This section describes a search over 13 crystals of space group P3m1 that contain phosphorus. The target is a mean nearest-neighbour distance of 2.48 Å, with a tolerance of 0.02 Å, and each mean nearest-neighbour distance is computed with PBE+D3 in CP2K 2026.2, one candidate at a time. For every candidate we already know the mean atomic mass, as listed below.

| candidate | mean atomic mass (u) |
|---|---|
| GaInBP3 | 48.05 |
| Ga2InP3 | 57.86 |
| BiAsPI | 110.44 |
| Ga2InSbP2 | 73.00 |
| Al3SbAsP | 51.43 |
| AlBPN | 20.69 |
| GaInP2 | 61.62 |
| ZnGeAsP | 60.98 |
| AlB2AsP2 | 30.91 |
| AlInP2 | 50.94 |
| AlIn3As3P | 78.40 |
| Ga2BP3 | 40.53 |
| ZnPbAsP | 94.62 |

To choose among the candidates, we relied on a trend seen in earlier results for crystals of space group P3m1 that contain phosphorus: a higher mean atomic mass mostly comes with a larger mean nearest-neighbour distance. Our first candidate, ZnGeAsP, gives a mean nearest-neighbour distance of 2.36 Å. Too low, so we move to a higher mean atomic mass. The candidate Ga2InSbP2 has 73.00 u and gives 2.49 Å. This crystal therefore meets the requirement, which completes the search after two runs.